The question considered here is the thickness of a film with (10-11) faces at which Bi (R-3m) attains a mean nearest-neighbour distance of 3.0911 Å, with a tolerance of 0.0020 Å. Calculations with SevenNet-0, carried out in SevenNet, are used to answer it. Calculations are available only at 7.5, 11.3, 15.1 and 18.9 Å.

A first calculation at 7.5 Å yields 3.0654 Å.

A value that is too low at the very edge of the range leaves only one direction open. Accordingly, 15.1 Å is tried next, with a result of 3.0919 Å.

With this result inside the tolerance, the search is complete after two runs.